Goal: find the pressure that brings the lattice parameter a of GdYN2 (P-6m2) to 3.9194 Å within 0.0060 Å, using PBEsol calculations in VASP 6.6.1. The settings open to me are 0, 5, 10 and 15 GPa. Nothing in between can be run.

Starting point: 0 GPa, with a result of 4.0140 Å.

Status: the value is too high. From physics, pressure usually shortens the lattice parameters. I therefore ran 5 GPa next, which returned 3.9650 Å.

A straight line through the last two runs reaches the target at about 9.7 GPa. The nearest available setting is 10 GPa, which gives 3.9224 Å.

This value is acceptable, and I stopped the search.